We want the pressure at which the volume per atom of Mo2SiGe3 (Pm) comes to 14.70 Å³, give or take 0.06 Å³, and we are finding it with CHGNet 0.3.0 in the chgnet package. Runs are only possible at 0, 5, 10 and 15 GPa.

First up is the run at 0 GPa, which gives 15.63 Å³. So far the result is too high. Since pressure lowers the volume per atom, we moved to 5 GPa next, and that gave 15.12 Å³. Drawing a straight line through the last two results puts the target near 9.1 GPa. We ran the closest available setting, 10 GPa, and got 14.72 Å³. We are now within the tolerance of the target, so no further runs are needed. In total the search took three runs.